For Co2RuO4 (Imma), the strain along [010] under uniaxial stress required for a volume per atom of 10.27 Å³ within 0.01 Å³ is located by successive PBE runs in the unnamed code. Calculations are available only at the following settings: -2, -1, 0, +1 and +2 %.

At −1 %, the initial calculation yields 10.16 Å³. It is known that stretching a crystal usually gives it more volume. As the value so far is too low, the search moves to 0 %, which gives 10.20 Å³. A straight line through the last two runs reaches the target at about +1.8 %. The nearest available setting, +2 %, gives 10.27 Å³. The target of 10.27 Å³ is thus reached within tolerance after three runs.